### Screening crystals of space group Cm by band gap

The search covers 8 crystals of space group Cm and seeks a band gap of 2.888 eV, within 0.080 eV, using r2SCAN in GPAW for one candidate after another. The crystal structures come from an earlier relaxation with a different method, PBE.

Each candidate comes with a known mean atomic mass, given below.

```
candidate     mean atomic mass (u)
AlGa7As8                     69.65
Ta3NbAs6P2                   95.60
Ga5InP6                      54.11
In2SiGeO7                    40.21
GaIn3As2P2                   78.25
SiSn                         73.40
Sc2AlGaIn2N6                 41.69
CuAg2TeS3I                   78.75
```

Among crystals of space group Cm, a higher mean atomic mass mostly goes with a smaller band gap, according to earlier results. The search uses this to choose candidates. Starting with GaIn3As2P2, the search obtains 0.334 eV. Since the value lies below the target, the search picks In2SiGeO7, whose mean atomic mass of 40.21 u is lower. It gives 2.873 eV. The crystal therefore fits the target, which ends the search.